### The mean nearest-neighbour distance of crystals of space group P4/mmm and the search for a target value

Which of 9 crystals of space group P4/mmm has a mean nearest-neighbour distance of 1.583 Å, within 0.030 Å? We calculated the mean nearest-neighbour distance with rev-vdW-DF2 in VASP, one candidate at a time. The known mean atomic mass of every candidate is listed below.

```
candidate  mean atomic mass (u)
Hg2Pd                     169.2
Ti2NiMo                    62.6
ZrNbN2                     53.0
HfNbN2                     74.9
BaLaC12                    30.0
Al2SbAs                    62.7
TiNbN2                     42.2
Zr2CN                      52.1
MgCdO2                     42.2
```

For crystals of space group P4/mmm, earlier results show that the mean nearest-neighbour distance is mostly larger where the mean atomic mass is higher. The search made use of this. TiNbN2 was calculated first. It gives 2.172 Å. The value is too high. The next candidate, BaLaC12, has a lower mean atomic mass of 30.0 u and gives 1.566 Å. This is the crystal that was sought.